This search looks for the share of Si replaced by Bi that gives NiSi (P2_13) a lattice parameter a of 4.59 Å, within 0.01 Å. All runs use PBEsol in VASP 6.6.1. Only a fixed set of settings is available for runs, namely 0, 6.25, 12.5 and 25 %.

Starting at 0 %, we get 4.47 Å. With the first run at one end of the range and its value too low, the remaining choices all lie on one side. Running 12.5 % gives 4.62 Å. The target sits between 0 % and 12.5 %, so we go to 6.25 % and get 4.59 Å. With that, the result is inside the tolerance and no further runs are needed.